Finding the biaxial strain in the (001) plane that gives CsAuTe (Pmma) the density we want

We want to find the biaxial strain in the (001) plane at which CsAuTe (Pmma) has a density of 6.65 g/cm³, give or take 0.01 g/cm³. To get there, we run PBEsol in CP2K 2026.2. We can only run it at -3.6, -2.4, -1.2 and 0 %, so those are the settings to pick from.

We start at 0 % and get 6.47 g/cm³. We know that stretching a crystal usually lowers its density. With the current value too low, the sensible next step is -2.4 %, and that gives 6.64 g/cm³. -2.4 % works, giving 6.64 g/cm³. We needed two runs to get there.